TiC (rock salt): density against biaxial strain in the (001) plane

For TiC (rock salt), the density is to be brought to 4.964 g/cm³ within 0.010 g/cm³ by choosing the biaxial strain in the (001) plane. Runs use PBE in CP2K. Runs are possible only at -1.2, 0, +1.2 and +2.4 %.

The first run, at 0 %, gives 4.879 g/cm³. The value so far is too low. Since stretching a crystal usually lowers its density, the next setting is -1.2 %, on the side this points to. It gives 4.968 g/cm³. This is close enough, and the search ends.